**A wanted electron affinity among films with (100) faces: search notes**

I go through 9 films with (100) faces one by one, calculating the electron affinity with PBEsol in SIESTA 5.4.2, until one is within 0.04 eV of 1.65 eV. I did not relax the structures with the method used for these numbers. They were relaxed with r2SCAN first. Table of band gap for the candidates, taken from earlier calculations:

| candidate | crystal structure | film | band gap (eV) |
|---|---|---|---|
| Mg5ZnO6(100) | C2/m | 6.3 Å | 3.3 |
| Si2Ge3Sn(100) | Pmn2_1 | 6.1 Å, H-capped | 1.5 |
| Pb2SeS(100) | P4/nmm | 4.3 Å | 1.6 |
| ZrSeO(100) | P4/nmm | 7.3 Å | 1.2 |
| AlGa2N3(100) | Cmc2_1 | 9.5 Å | 2.3 |
| Ca3H2I4(100) | I4/mmm | 17.9 Å | 2.6 |
| Li2GePbS4(100) | I-42m | 13.0 Å | 1.9 |
| Cu2GeS3(100) | Imm2 | 9.4 Å | 0.4 |
| Lu4S5O(100) | C2 | 19.6 Å | 2.3 |

My choice follows earlier results for films with (100) faces, in which a larger band gap mostly came with a smaller electron affinity.

First candidate: Cu2GeS3(100). Its electron affinity comes out as 4.91 eV.

Too high, so next a crystal with a larger band gap: Mg5ZnO6(100), at 3.3 eV. It gives 1.64 eV.

This is the crystal I was looking for, and the search ends after two runs.